**Finding the biaxial strain in the (100) plane that gives Fe4Ni2PdPt (Pmm2) a wanted density of states near the Fermi level**

We want to find the biaxial strain in the (100) plane at which the density of states near the Fermi level of Fe4Ni2PdPt (Pmm2) reaches 0.750 states/eV per atom, within 0.004 states/eV per atom. To answer this, we run calculations with PBEsol in Quantum ESPRESSO 7.5. Our runs are limited to the settings -4.5, -3, -1.5 and 0 %.

The first run, at -4.5 %, gives 0.818 states/eV per atom. I start at one end of the range, and the result is too high. This leaves settings on one side only. With -1.5 %, the value becomes 0.750 states/eV per atom. The search stops here, with two runs in total, because this value matches 0.750 states/eV per atom closely enough.